TaRhTe4 (single layer): which share of Te replaced by S gives a mean nearest-neighbour distance of 2.5800 Å, to within 0.0200 Å? Calculations with PET-MAD-S 1.6 in UPET should answer this. Only 0, 25, 50, 87.5 and 100 % can be run, and nothing else is available.

The first calculation, at 0 %, comes out at 2.6998 Å.

An end setting was used first and its value is too high. Only one side is left to search, and 25 % comes next, with 2.5743 Å. This is close enough to 2.5800 Å, so the search ends here, after two runs.